**Target formation energy within crystals of space group C2**

Which of 13 crystals of space group C2 has a formation energy of -0.4071 eV/atom within 0.0600 eV/atom? Formation energy is calculated one candidate at a time with r2SCAN in the unnamed code.

Candidates and their known mean atomic mass:

```
candidate    mean atomic mass (u)
Sn3CO8                         41
Cd2Ge2As3P                     78
Ta3WSi8                        79
AuPd5C2                        94
Si3GeO8                        24
Ti3MoSi2C6                     31
MgGa2Te2Se2                    82
In2Cu2Se3S                     78
Mg2Ge2AsP3                     45
Sn2CO6                         38
Zn2Ge2Sb3P                     84
Ti2Si3Ge                       42
Sc4AlInN6                      34
```

Earlier results for crystals of space group C2 show that a higher mean atomic mass mostly goes with a higher formation energy. This guides the choice of candidates.

1. Ta3WSi8 first. Its formation energy comes out as -0.1168 eV/atom.
2. Above the target, so a lower mean atomic mass is tried next. Cd2Ge2As3P, at 78 u, gives -0.1568 eV/atom.
3. The result is too high, which points to a lower mean atomic mass. The next candidate is therefore Mg2Ge2AsP3, with a mean atomic mass of 45 u, and it gives -0.3900 eV/atom.

Match found after three runs: this crystal meets -0.4071 eV/atom within tolerance.